At what share of Al replaced by Si does the maximum gap near the Fermi level of AlAs (wurtzite) reach 1.64 eV, within 0.05 eV? We answer this with LDA calculations in CP2K 2026.2. The crystal structures had been relaxed beforehand with PBE. Only 0, 4.17, 6.25 and 12.5 % can be used as settings for the runs.

We started at 6.25 %, which gives 1.19 eV.

The value is below the target. With only one point the direction is unclear, so a second run at 12.5 % was made, giving 0.60 eV.

The last two points, joined by a straight line, meet the target at about 1.5 %. We used 0 %, the nearest setting, which gives 1.62 eV.

That falls within the tolerance, which ends the search after three runs.